For Zn2CdS3 (I-4m2), the biaxial strain in the (001) plane is sought at which the volume per atom equals 21.653 Å³ within 0.020 Å³. The search uses Stillinger-Weber as implemented in LAMMPS. The set of permitted settings is limited to 0, +0.75, +1.5 and +2.25 %, and any run must use one of these.

Run one is made at 0 % and gives 21.348 Å³. It is known that stretching a crystal usually gives it more volume. With the present value too low, the search therefore moves to +0.75 %, which returns 21.500 Å³. On a linear estimate from the two most recent runs, the target lies near +1.50 %. A run at +1.5 %, the nearest available setting, gives 21.647 Å³. The result is within tolerance, which concludes the search.